### Searching crystals of three elements for a target maximum zone-centre phonon frequency without LO shift

The aim is to identify one of 8 crystals of three elements with a maximum zone-centre phonon frequency without LO shift of 303.3 cm⁻¹, accurate to 8.0 cm⁻¹, and MACE-MPA-0 calculations in MACE are carried out candidate by candidate.

For all candidates the mean atomic mass is available in advance, as the following table shows.

```
candidate,structure,mean atomic mass (u)
CoNiW2,P4/mmm,121.33
Y2Mg3As4,P-43m,61.16
Cu6PtIr,P-6m2,96.07
Ru2SiPb,P2_1,109.36
Si3SnO8,R3m,27.58
CoAgAs4,R-3m,77.75
BaRu2Bi2,I4/mmm,151.49
Al2Ni7Sn2,P-6m2,63.84
```

Among crystals of three elements, earlier results indicate that a higher mean atomic mass mostly goes together with a lower maximum zone-centre phonon frequency without LO shift, which served as a guide in selecting the next candidate.

Beginning with BaRu2Bi2, one obtains a maximum zone-centre phonon frequency without LO shift of 150.8 cm⁻¹. Because the last value is too low, CoNiW2 is chosen next for its lower mean atomic mass of 121.33 u, yielding 180.0 cm⁻¹. As the result falls short of the target, the search turns to a crystal with a lower mean atomic mass, namely Ru2SiPb (109.36 u), and obtains 375.4 cm⁻¹. In this case the search was unsuccessful. Its guiding rule and the data gathered indicate that the wanted crystal would have a mean atomic mass between 109.36 u and 121.33 u. Because no untested candidate lies within that interval, the search stopped at this point, with Ru2SiPb's value of 375.4 cm⁻¹ as the nearest result.